Suppose we need the mean nearest-neighbour distance of Ba3SrSi8 (R32) to be 2.757 Å, to within 0.001 Å. At which biaxial strain in the (11-20) plane does that happen? Calculations with PET-OMat-S in UPET 0.3.1 can tell us. In this tutorial, the only settings we can run are -1.6, -0.8, 0, +0.8 and +1.6 %.

Starting at 0 %, the result is 2.752 Å.

So far the value is too low. Since stretching a crystal usually moves its atoms apart, the next setting should lie on the side this points to, so we try +1.6 %. It gives 2.757 Å. That is within the tolerance of the target, so the search is finished.